For MgZn4O5 (I-4m2), I want to know at which biaxial strain in the (110) plane the band gap equals 0.97 eV to within 0.01 eV. I run Quantum ESPRESSO with PBEsol at a series of settings to find out. Runs are possible only at 0, +1, +2 and +3 %, so the answer has to come from these settings.

My first calculation was at +3 %. The result is 0.88 eV. First run: extreme setting, value too low. Remaining settings lie on one side. Run at +2 % gives 0.92 eV.

On a linear estimate through the last two runs, the target lies at about +0.8 %. I used +1 %, the nearest available, and obtained 0.97 eV. This is within the tolerance, so I stopped the search after three runs.